### Al2CS (R3m): volume per atom against biaxial strain in the (0001) plane

This run series determines the biaxial strain in the (0001) plane at which the volume per atom of Al2CS (R3m) reaches 15.149 Å³, within 0.040 Å³. Each run is a PBEsol calculation in ABINIT 10.8.3. Runs are possible only at the following settings: -3, -2, -1 and 0 %.

A first calculation is made at 0 %. It returns 15.377 Å³. The value so far is too high. Since stretching a crystal usually gives it more volume, the next setting is taken from the side this points to. That setting is -1 %. It gives 15.137 Å³. This meets the tolerance. The workflow ends the search.